At which biaxial strain in the (001) plane does the maximum atomic spin moment of TiCrCN (Cm) reach 1.83 μB, within 0.01 μB? Calculations with PBEsol in GPAW are used to find out. No setting other than 0, +1.2, +2.4 and +3.6 % is available for a run.

At +2.4 %, the starting point, the result is 1.77 μB. This is too low, and one run does not show which direction to take. A second run at 0 % gives 1.65 μB. The last two runs, joined by a straight line, meet the target near +3.6 %. Of the available settings, +3.6 % is closest. It gives 1.83 μB. This is within the tolerance, and the search ends.